## Searching among crystals of space group R3m for a chosen elastic constant C12

The question here is which of 10 crystals of space group R3m has an elastic constant C12 of 18.5 GPa, within 1.0 GPa. The elastic constant C12 is calculated with rev-vdW-DF2 in VASP 6.6.1, one candidate at a time. We begin from the volume per atom of each candidate, known from earlier calculations and shown in the table below.

```json
[
  {"candidate": "Al2TeSe", "volume per atom (Å³)": 28.19},
  {"candidate": "HfSeS", "volume per atom (Å³)": 23.35},
  {"candidate": "Al2SeS", "volume per atom (Å³)": 23.37},
  {"candidate": "Ga2TeSe", "volume per atom (Å³)": 27.83},
  {"candidate": "WSeS", "volume per atom (Å³)": 19.20},
  {"candidate": "In2TeSe", "volume per atom (Å³)": 32.99},
  {"candidate": "BiSbTe3", "volume per atom (Å³)": 33.71},
  {"candidate": "InPO3", "volume per atom (Å³)": 11.92},
  {"candidate": "ScSbSe3", "volume per atom (Å³)": 25.42},
  {"candidate": "BiSbS3", "volume per atom (Å³)": 25.18}
]
```

Since earlier results for crystals of space group R3m show that a larger volume per atom mostly goes with a lower elastic constant C12, this trend serves as a guide in the search. For HfSeS, the first candidate, the result is 49.5 GPa. The value lies above the target, so the next candidate should have a larger volume per atom. We choose BiSbTe3 (33.71 Å³) and obtain 17.8 GPa. The result agrees with 18.5 GPa within the tolerance, so this is the crystal that was sought.